A series of PBEsol calculations with VASP 6.6.1 was used to identify the biaxial strain in the (0001) plane at which the density of Ti3CrMo2N6 (P-6) comes to 6.691 g/cm³, within 0.010 g/cm³. Calculations are available only at the following settings: -1.5, -0.75, 0, +0.75 and +1.5 %.

An initial calculation at 0 % yields 6.538 g/cm³. It is known that stretching a crystal usually lowers its density. As the value so far was too low, the search moved to −0.75 %, where the result was 6.613 g/cm³. A straight line through the last two runs reaches the target at about −1.53 %. The nearest available setting, −1.5 %, gives 6.687 g/cm³. With the target of 6.691 g/cm³ reproduced within the tolerance, the search is complete.